Searching crystals that contain gallium for a chosen elastic constant C13

The task is to find which of 11 crystals that contain gallium has an elastic constant C13 of 67 GPa, within 3 GPa. We shall calculate the elastic constant C13 with PET-OMat-S in UPET, taking one candidate after another. Earlier calculations give the mean nearest-neighbour distance for every candidate, as shown here.

| candidate | structure | mean nearest-neighbour distance (Å) |
|---|---|---|
| Al2Ga2InP5 | I-4m2 | 2.408 |
| LaYGa4Rh6 | P6/mmm | 2.634 |
| GaAgTe2 | I-42d | 2.712 |
| AlGaBN3 | P3m1 | 1.742 |
| Ga2InAs2P | I-4m2 | 2.489 |
| GaAuS2 | P-3m1 | 2.587 |
| Li2GaPTe | P4/mmm | 2.567 |
| AlGa2BN4 | R3m | 1.787 |
| Ga2InBi2P | I-4m2 | 2.665 |
| AlGa2N3 | P-3m1 | 2.092 |
| YAl2GaN4 | P3m1 | 1.962 |

Among crystals that contain gallium, a larger mean nearest-neighbour distance has mostly gone with a lower elastic constant C13 in earlier results, and this helps us decide what to try next.

Our first calculation is for Al2Ga2InP5, and it gives 55 GPa.

That is too low, so we pick a crystal with a smaller mean nearest-neighbour distance: AlGa2N3, whose mean nearest-neighbour distance is 2.092 Å. It gives 67 GPa.

This lies within the tolerance, so we have found our crystal after two runs.